### A target electron affinity in films with (110) faces that contain tellurium

So we have 13 films with (110) faces that contain tellurium to pick from. Target electron affinity: 4.744 eV, tolerance 0.100 eV. Calculations are HSE06 in VASP, one crystal at a time. The structures weren't relaxed with the same method. That was done beforehand with PBEsol. We already know the band gap of each candidate from earlier calculations. Here they are.

```
candidate         crystal structure                     film  band gap (eV)
Hg2TeSe(110)                      –   9 Å, Te at the surface           1.17
BaTe(110)                 rock salt                    4.9 Å           3.11
ZrPtSn2Te8(110)                   –  11 Å, Zr at the surface           0.43
GaAgTe2(110)                  I-42d                    4.5 Å           2.61
SrTe(110)                         –   9 Å, Sr at the surface           2.47
ZnTe(110)               zinc blende                    4.3 Å           3.23
AlCuTe2(110)                  I-42d                    4.2 Å           2.51
Pb5TeSe4(110)                  C2/m                    8.2 Å           1.44
CaCdTe2(110)                      –   9 Å, Cd at the surface           0.83
BaSrTe2(110)                      –   9 Å, Ba at the surface           2.26
CdTe(110)               zinc blende                    9.3 Å           2.27
Ga2Cu2Te3Se(110)                  –   8 Å, Se at the surface           1.73
GeSnTe2(110)                 P4/mmm                   12.2 Å           0.69
```

For films with (110) faces that contain tellurium, a larger band gap mostly goes with a smaller electron affinity. That is what earlier results show. So it guides our choice. The first run is Ga2Cu2Te3Se(110), and it gives 3.721 eV. That's below the target. We go for a smaller band gap: GeSnTe2(110), with 0.69 eV. Result: 3.639 eV. The result for GeSnTe2(110) moved away from the target. That goes against the rule of thumb. So the band gap isn't all that counts. We keep going. With the value too low, ZrPtSn2Te8(110) follows, with a smaller band gap of 0.43 eV. It yields 4.731 eV. That is within the tolerance of the target. So we have found it, after three runs.